## A target formation energy among crystals that contain lanthanum

Which of these 11 crystals that contain lanthanum has a formation energy of -0.764 eV/atom, give or take 0.100 eV/atom? We go through them one by one, computing the formation energy with SevenNet-l3i5 in SevenNet.

To start with, this is the volume per atom of each candidate from earlier calculations:

```
candidate,structure,volume per atom (Å³)
La2SnPbO6,P4/mmm,15.938
La4Se3SO2,Pmc2_1,25.361
LaCeTa2S2,P4mm,23.964
LaAl2BO6,R32,10.027
LaN,rock salt,18.686
La2ScS3,Immm,22.737
LaCeTa2Te2,P4mm,29.616
LaTaSi2O8,I-4m2,12.035
LaAl2Ni,Cmmm,20.334
La3Tl,Cu3Au type,32.924
LaHfNO2,I2_12_12_1,14.068
```

For crystals that contain lanthanum, earlier results show that the volume per atom and the formation energy mostly rise together, with a larger volume per atom going along with a higher formation energy, and that guides the search.

Our first pick is LaTaSi2O8. It comes out at -2.839 eV/atom. The value is too low. The next choice is therefore LaCeTa2S2, which has a larger volume per atom of 23.964 Å³, and its result is -0.751 eV/atom. So the search stops here, since this crystal is the one we were after, found after two runs.